Sc2GeTe2Se2 (I-4m2): share of Sc replaced by Sb required for a target density

The density of Sc2GeTe2Se2 (I-4m2) is to be brought to 5.307 g/cm³ (tolerance 0.030 g/cm³) by varying the share of Sc replaced by Sb. Each run uses PBE in CP2K. Runs can be set up at 0, 25, 50, 75 and 100 %. Intermediate settings are not possible.

Initial setting 50 %. Result: 5.373 g/cm³. Result too high, direction unknown from one point. Run at 75 % gives 5.508 g/cm³. That step went the wrong way. At 0 % the result is 5.077 g/cm³. Bracket 0 % to 50 %. Intermediate run at 25 %: 5.219 g/cm³. Search ended without a match. The results for 25 % and 50 %, which are neighbouring settings, lie on either side of 5.307 g/cm³, both outside tolerance. 50 % is closest at 5.373 g/cm³. Interpolated setting for the target: about 39 %.

Below is a list of each run from first to last.

| share replaced (%) | density (g/cm³) |
|---|---|
| 50 | 5.373 |
| 75 | 5.508 |
| 0 | 5.077 |
| 25 | 5.219 |